A search among crystals that contain barium for a given Young's modulus

The question here is which of 15 crystals that contain barium has a Young's modulus of 75.87 GPa, within 9.00 GPa, where the Young's modulus is calculated with PET-OMat-S in UPET one candidate at a time. For each candidate, the mean nearest-neighbour distance is known from earlier work, and the table below summarises it.

| candidate | structure | mean nearest-neighbour distance (Å) |
|---|---|---|
| BaZrAl2O6 | P4/mmm | 2.017 |
| Ba2Ca3As2O2 | I4/mmm | 2.721 |
| Ba3CaMn4O12 | P-3m1 | 2.116 |
| Ba2LaNi3O7 | Pmmm | 2.153 |
| BaRuO3 | cubic perovskite | 2.193 |
| BaGa2B2 | I4/mmm | 2.461 |
| Ba2CuMoSe6 | I4/m | 2.683 |
| BaCaMg4P4 | P2/m | 2.698 |
| BaCaLi2As2 | P-3m1 | 2.849 |
| Cs2BaTiS4 | P-3m1 | 2.977 |
| Ba2LaNbO6 | Fm-3m | 2.276 |
| Ba2Mg3Hf2Co2 | P2/m | 2.823 |
| Ba2TaRuO6 | P4/mmm | 2.171 |
| Ba2CuWSe6 | I4/m | 2.680 |
| KBaV2O6 | Fm-3m | 2.125 |

For crystals that contain barium, earlier results suggest that the mean nearest-neighbour distance and the Young's modulus mostly move in opposite directions, so those with a larger mean nearest-neighbour distance tend to have a lower Young's modulus. This guides the choice.

1. The search begins with BaZrAl2O6, at 284.59 GPa.
2. The target lies below this value. The next crystal should have a larger mean nearest-neighbour distance, and BaCaLi2As2, at 2.849 Å, is chosen. Its result is 70.93 GPa.

Since the result agrees with the target value, 75.87 GPa, within the tolerance, this is the crystal we wanted.